The question here is which of 12 crystals that contain copper has a Debye temperature of 225.7 K, within 8.0 K. The Debye temperature is calculated one candidate at a time with HSE06 in the unnamed code.

The following table lists the candidates together with their known mean atomic mass.

| candidate | mean atomic mass (u) |
|---|---|
| Al4CoNi2Cu (Pmmm) | 43 |
| InCuO2 (R-3m) | 53 |
| TaCu2 (P6/mmm) | 103 |
| GaCdCuS3 (Cm) | 57 |
| La2CuAu (P4/mmm) | 135 |
| InCuSn (half-Heusler) | 99 |
| BeCu3S4 (P-43m) | 41 |
| Ga2CuAgTeSe3 (P1) | 84 |
| SrZnCuGe2 (I-4m2) | 72 |
| CuAg (Pmmn) | 86 |
| Sc2InCu3O6 (C2/m) | 41 |
| Ga2CuPSe2 (I-4m2) | 65 |

In earlier results for crystals that contain copper, crystals with a higher mean atomic mass were mostly found to have a lower Debye temperature. This is taken into account when selecting the next candidate. A first calculation, for Ga2CuAgTeSe3, yields 234.6 K. The result lies above the target. We therefore move to a higher mean atomic mass and calculate CuAg (86 u), which yields 231.2 K. This crystal is the one sought, and the search ends with two runs in total.